**A wanted ionisation energy among sheets that contain indium**

Which of 9 sheets that contain indium has an ionisation energy of 6.0 eV, within 0.1 eV? This is found by calculations with rVV10 in the unnamed code, one candidate at a time.

The band gap of each candidate is known from earlier calculations. The values are listed below.

```
candidate             form  band gap (eV)
InSbS         single layer           1.59
InGeTe3           2 layers           0.47
In2Bi2Sb2Te9  single layer           0.40
ScInTe3       single layer           0.42
InBiI2Br4         2 layers           1.96
InSe              2 layers           0.76
InS               3 layers           0.78
In2SiS3           2 layers           1.87
HfIn2Se3          2 layers           0.30
```

The choice is guided by earlier results for sheets that contain indium. In these, a larger band gap mostly went with a higher ionisation energy.

The first candidate is InSe. Its ionisation energy comes out as 5.8 eV. The result is too low. A larger band gap is therefore sought. InS is chosen (0.78 eV), and it gives 6.1 eV. The search ends with InS. Its result, 6.1 eV, meets the target of 6.0 eV. The total is two runs.